We determine the strain along [1-100] under uniaxial stress at which the density of AlN (wurtzite) reaches 3.217 g/cm³ within 0.005 g/cm³, using PBEsol calculations in VASP. Calculations are available only at the following settings: -3, -1.5, 0, +1.5 and +3 %.

The search starts at +3 %, giving 3.207 g/cm³. The result so far is too low. Given that stretching a crystal usually lowers its density, 0 % is chosen next and yields 3.253 g/cm³. The results at 0 % and +3 % bracket the target. A run at +1.5 %, between them, yields 3.230 g/cm³. The search terminates with no qualifying setting. Between the neighbouring settings +1.5 % and +3 % the result crosses the target of 3.217 g/cm³, but both values miss it by more than the tolerance. +3 % comes closest with 3.207 g/cm³, and linear interpolation locates the target at roughly +2.3 %.